Suppose we want the minimum direct gap of Zn3HgSe4 (Pm) to be 0.528 eV, within 0.008 eV. At which biaxial strain in the (010) plane does this happen? We find out through calculations with PBEsol, run in VASP. Only -1.5, -1, -0.5 and 0 % are available as settings for the runs, and any answer must be chosen from among them.

Our first calculation, at 0 %, yields 0.414 eV. Since the first run sat at the edge of the available settings and its value was too low, all remaining candidates lie on one side. Of these, -1 % comes next, and it gives 0.506 eV. Since the direction was right but the distance too small, the next run is at -1.5 %, which yields 0.548 eV. No setting hits the target 0.528 eV within the tolerance. It lies between the results for -1.5 % and -1 %, two neighbouring settings, and -1.5 % is the nearer of them, with 0.548 eV. A straight line between those two results would meet the target at about -1.26 %.